This search covers 10 crystals that contain chromium. It looks for a minimum direct gap of 0.5 eV, within 0.1 eV. Each run is a PBE calculation in CP2K for a single candidate. Each crystal structure was first relaxed with PBEsol. The present values were calculated afterwards. Known mean atomic masses of the candidates:

| candidate | structure | mean atomic mass (u) |
|---|---|---|
| Mg2CrSeO8 | Amm2 | 25.6 |
| Li4CrMoO8 | Amm2 | 21.7 |
| K3NaCr2O8 | P-3m1 | 26.6 |
| K3Cr2CuO8 | P-3m1 | 29.5 |
| Cr2MoSi6 | C222 | 40.9 |
| K2CrO4 | Cmcm | 27.7 |
| CrIn6O12 | R-3 | 49.1 |
| Cr2WSi6 | C222 | 50.7 |
| K3LiCr2O8 | P-3m1 | 25.4 |
| Mg2CrMoO8 | Amm2 | 27.0 |

Earlier results for crystals that contain chromium show a trend. Those with a higher mean atomic mass mostly have a smaller minimum direct gap. This guides the choice of candidates. The first calculation is for Mg2CrMoO8. The result is 2.6 eV. The last result is too high. A crystal with a higher mean atomic mass is next. This is CrIn6O12, with a mean atomic mass of 49.1 u. It gives 1.0 eV. The value lies above the target. So the next candidate should have a higher mean atomic mass. Cr2WSi6 is chosen, at 50.7 u. Its result is 0.4 eV. Its value meets the target of 0.5 eV within the tolerance. The search stops with this crystal.